Search over number of layers for GaSe (P-6m2): the minimum direct gap should come to 1.5 eV within 0.1 eV. Calculations: PBE+D3(BJ), VASP. Runs are limited to 1, 2, 3 and 4 layers.

Initial setting 4 layers gives 1.1 eV. The first run used a setting at one end of the available range, and its value came out too low. Only settings on one side remain, so the next run uses 3 layers. It gives 1.2 eV. The last step moved toward the target but fell short, so 1 layer is next. It gives 2.1 eV. Runs at 1 layer and 3 layers enclose the target. The run at 2 layers in between gives 1.5 eV. That lies close enough to the target of 1.5 eV, and the search stops here after four runs.